Which of 13 films with (11-20) faces has an ionisation energy of 6.04 eV, within 0.09 eV? This was determined by calculating the ionisation energy of one candidate at a time in GPAW with HSE06@PBE. The crystal structures had been relaxed beforehand with PBEsol, a different method from the one used here. Earlier calculations provide band gap for all candidates, as summarised below.

```
candidate,crystal structure,film,band gap (eV)
MgCdS2(11-20),P3m1,4.1 Å,3.9
Mg3P2(11-20),P-3m1,6.2 Å,1.3
ZnSiN2(11-20),R3m,7.6 Å,2.6
AlBAsN(11-20),R3m,8.1 Å,1.3
LiAlS2(11-20),P3m1,11.3 Å,3.5
AlInSe3(11-20),R3c,6.6 Å,1.5
AlInP2(11-20),P3m1,6.0 Å,1.8
MgO(11-20),P6_3/mmc,8.7 Å,4.6
Li2HCl(11-20),R-3m,8.3 Å,4.6
Li2NbBiO6(11-20),R-3,10.4 Å,2.4
ZnHgS2(11-20),P3m1,5.9 Å,2.8
SrClF(11-20),P6_3/mmc,6.2 Å,6.2
MgCdSeS(11-20),R3m,8.3 Å,3.0
```

Among films with (11-20) faces, band gap and ionisation energy mostly rise together according to earlier results. This trend was used to pick the next candidate.

For ZnSiN2(11-20), taken as the first candidate, 6.47 eV is obtained. This is too high, so a crystal with a smaller band gap is taken next: AlInP2(11-20), with a band gap of 1.8 eV. It gives 6.02 eV. With the target of 6.04 eV matched within tolerance, the search ends at this crystal after two runs.